Goal: find a crystal among 11 crystals that contain iron with a density of states near the Fermi level of 0.353 states/eV per atom ± 0.030 states/eV per atom. Each candidate gets its own PBE run in VASP. The geometries used here were relaxed with PBEsol first.

Here is the known mean atomic mass for every candidate:

| candidate | structure | mean atomic mass (u) |
|---|---|---|
| Mg2TaFeO6 | Fm-3m | 38 |
| Fe3Ag3Se4 | Cm | 81 |
| FeCoNi2 | Pmm2 | 58 |
| FeCuH4 | Cmmm | 21 |
| ZrFe2Si2 | I4/mmm | 52 |
| Ba2TiFeO6 | P4/mmm | 47 |
| MnFeCo3Pt3 | R-3m | 109 |
| MnFe2Pd3 | Pmmm | 81 |
| Ga2FeS4 | P-42m | 46 |
| CsSrFe4As4 | C2/m | 74 |
| MnFe4Co3 | P4/mmm | 57 |

Past results on crystals that contain iron point one way. A higher mean atomic mass usually comes with a higher density of states near the Fermi level, and that helps decide what to try.

Starting with CsSrFe4As4, the calculated density of states near the Fermi level is 0.760 states/eV per atom. Too high. Going to a lower mean atomic mass, I picked Mg2TaFeO6 (38 u), which gives 0.340 states/eV per atom. This result fits, so this crystal is the answer and the search ends.